Among 15 crystals of two elements, the search looks for one with a density of 16.44 g/cm³ (within 0.50 g/cm³). Each candidate is calculated separately with PBEsol in VASP. For every candidate, the mean atomic mass is already known. It is given in the following table.

```
candidate   structure  mean atomic mass (u)
KPb            P4/mmm                   123
Ag2S            Pn-3m                    83
ZrCl2        fluorite                    54
Pd3Ir2           Immm                   141
Al3Pt            R-3m                    69
Al3Sn          I4/mmm                    50
Nb5W             P2/m                   108
MoO3           P2_1/c                    36
NbAg3           Fm-3m                   104
CsBr         P6_3/mmc                   106
Co6Cu            Cmcm                    60
NiSb        NiAs type                    90
CuPt3      Cu3Au type                   162
Ta2Ga3           P4/m                   114
InAg            P-3m1                   111
```

For crystals of two elements, the mean atomic mass and the density have mostly risen together in earlier results. Those with a higher mean atomic mass tend to have a higher density, and this guides the choice.

1. First, CsBr is calculated. Its density is 3.06 g/cm³.
2. Too low, so the next choice is CuPt3, whose mean atomic mass is higher (162 u). The result is 19.00 g/cm³.
3. A linear estimate from the last two results places the target near a mean atomic mass of 153 u. The closest remaining candidate is Pd3Ir2, at 141 u. It gives 16.37 g/cm³.

With this result the search is complete. It took three runs in total.